Task: among 15 point defects in crystals that contain hafnium, identify one whose defect formation energy is 3.31 eV to within 0.30 eV. The defect formation energy is obtained with PBEsol calculations in VASP, one crystal at a time. For reference, earlier calculations provide the maximum shift of a host atom of every candidate:

| candidate | crystal structure | defect | max. shift of a host atom (Å) |
|---|---|---|---|
| HfSnSe2S2 | – | Hf vacancy, sheet, cell of 35 atoms | 0.727 |
| Zr2Hf2N3 | R3m | N vacancy (site 3 of 3), cell of 27 atoms | 0.067 |
| Sr2ZrHfO6 | C2/m | O interstitial, cell of 31 atoms | 0.843 |
| HfTaSi | Pnma | Hf vacancy, cell of 23 atoms | 0.090 |
| HfCoNiSi2 | I-4m2 | Hf vacancy, cell of 24 atoms | 0.076 |
| Zr2HfNb3N6 | Amm2 | H interstitial, cell of 25 atoms | 0.020 |
| Zr3HfO8 | Pmm2 | Hf-on-Zr antisite (site 1 of 2), cell of 24 atoms | 0.017 |
| Hf2TiCN2 | P-3m1 | Hf vacancy, cell of 23 atoms | 0.115 |
| Hf5NbAl2C4 | P3m1 | Al vacancy (next to 6 Al, 3 Hf and 3 Nb), cell of 35 atoms | 0.070 |
| HfTi2Nb2N5 | C2/m | N vacancy (next to 2 Hf, 1 Nb and 3 Ti), cell of 29 atoms | 0.118 |
| ZrHfO4 | P2_1/m | Zr-on-Hf antisite, cell of 24 atoms | 0.016 |
| ZrHf3O8 | P-42m | Hf vacancy (site 1 of 2), cell of 23 atoms | 0.269 |
| HfN | rock salt | N interstitial, cell of 33 atoms | 0.309 |
| HfTi3O8 | Cmmm | O vacancy (site 1 of 3), cell of 23 atoms | 0.457 |
| Hf2CN | R-3m | C vacancy, cell of 31 atoms | 0.064 |

For point defects in crystals that contain hafnium, earlier results show the defect formation energy is mostly higher where the maximum shift of a host atom is larger. That points the way.

The calculation for the Hf vacancy in HfCoNiSi2, taken first, gives 3.89 eV. The result is too high, so a crystal with a smaller maximum shift of a host atom comes next: the H interstitial in Zr2HfNb3N6, with a maximum shift of a host atom of 0.020 Å. It gives 0.49 eV. From the last two results, a straight line places the target at about 0.066 Å in maximum shift of a host atom. We take the N vacancy in Zr2Hf2N3 (0.067 Å) and obtain 3.49 eV. We have found the crystal matching 3.31 eV, after three runs.